## The density of states near the Fermi level of crystals that contain tantalum and the search for a target value

This section asks which of 13 crystals that contain tantalum reaches a density of states near the Fermi level of 0.501 states/eV per atom, to within 0.010 states/eV per atom. Candidates are calculated one by one with PBE in GPAW. The geometries used here come from an earlier relaxation with PBEsol. The mean atomic mass of each candidate is already known and listed below.

```
candidate  structure  mean atomic mass (u)
TaNbMoC3        Imm2                    68
TiTaVC2          R3m                    61
TaSb2         I4/mcm                   141
TaRe2         I4/mmm                   184
Ta3Be2        P4/mbm                   112
TaSi           I-4m2                   105
TaWC2           Pmm2                    97
TaGaGeC         P3m1                    84
TaW2N3         P-3m1                    98
TaMo5           P2/m                   110
Ta2WMoP4        P3m1                    96
TiTaSi2         Pmm2                    71
HfTaVC2          R3m                    87
```

Within crystals that contain tantalum, earlier results show a trend. Those whose mean atomic mass is higher mostly have a density of states near the Fermi level that is higher. This trend guides which candidate is taken next. Beginning with TaW2N3, the calculated density of states near the Fermi level is 0.482 states/eV per atom. A result that is too low calls for a higher mean atomic mass. The candidate TaSi has 105 u. It yields 0.501 states/eV per atom. The target was 0.501 states/eV per atom, and this result lies within the tolerance. This crystal is therefore the one that was sought.